## Matching a target c-axis thermal expansion coefficient at 300 K among crystals of space group P6_3/mmc that contain oxygen

Which of 11 crystals of space group P6_3/mmc that contain oxygen has a c-axis thermal expansion coefficient at 300 K of 21 ×10⁻⁶/K, within 1 ×10⁻⁶/K? The c-axis thermal expansion coefficient at 300 K is calculated for one candidate at a time, with PBEsol in VASP 6.6.1. Below, the Debye temperature of each candidate is given as found in earlier calculations.

```json
[
  {"candidate": "LiO", "elastic Debye temperature (K)": 782.69},
  {"candidate": "InAuO2", "elastic Debye temperature (K)": 257.83},
  {"candidate": "AlInO3", "elastic Debye temperature (K)": 595.88},
  {"candidate": "ScAuO2", "elastic Debye temperature (K)": 320.75},
  {"candidate": "GaCuO2", "elastic Debye temperature (K)": 473.33},
  {"candidate": "ScInO3", "elastic Debye temperature (K)": 479.77},
  {"candidate": "LiNbO2", "elastic Debye temperature (K)": 679.13},
  {"candidate": "GaAuO2", "elastic Debye temperature (K)": 347.91},
  {"candidate": "InCuO2", "elastic Debye temperature (K)": 336.22},
  {"candidate": "GaInO3", "elastic Debye temperature (K)": 498.22},
  {"candidate": "KNbO2", "elastic Debye temperature (K)": 599.92}
]
```

Earlier results for crystals of space group P6_3/mmc that contain oxygen show that those with a higher Debye temperature mostly have a larger c-axis thermal expansion coefficient at 300 K. This guides the choice of candidates.

1. The first candidate is GaInO3, and its c-axis thermal expansion coefficient at 300 K comes out as 2 ×10⁻⁶/K.
2. Too low. A higher Debye temperature should help, so LiO (782.69 K) comes next and yields 21 ×10⁻⁶/K.

The search is complete. The 21 ×10⁻⁶/K found for LiO lies within the tolerance.